We wanted to find the isotropic strain at which SiC (wurtzite) had a band gap of 2.28 eV, give or take 0.01 eV. For that we ran PBEsol in the unnamed plane-wave code. Only the settings 0, +0.6, +1.2, +1.8, +2.4 and +3 % are admissible for the calculations.

The first run, at 0 %, gave 2.12 eV. That first run, at the outermost setting, gave a value that was too low. Nothing lay past it, so we went the other way to +1.8 %, and the result was 2.22 eV. Joining the last two results with a straight line pointed to about +2.88 % for the target. The run at +3 %, the nearest available setting, gave 2.28 eV. This was close enough to 2.28 eV, so no further runs were needed.

To keep track, we put all of those runs into one table, in the order we ran them.

```
strain (%)  band gap (eV)
0                    2.12
1.8                  2.22
3                    2.28
```